Choosing the biaxial strain in the (010) plane for a target volume per atom in ZrWBi2O8 (C2)

For ZrWBi2O8 (C2), we search for the biaxial strain in the (010) plane that gives a volume per atom of 12.93 Å³, with a tolerance of 0.03 Å³. The calculations use PBEsol in VASP 6.6.1. Runs can only be done at the following settings: -2.4, -1.2, 0, +1.2 and +2.4 %.

The first setting is 0 %, which gives 13.24 Å³.

It helps to remember that stretching a crystal usually gives it more volume. Our value is too high, so -2.4 % is the next setting on the right side, and it gives 12.92 Å³.

That falls within the tolerance, so the search is finished.

Between the runs, an interpolation puts exactly 12.93 Å³ at roughly -2.33 %.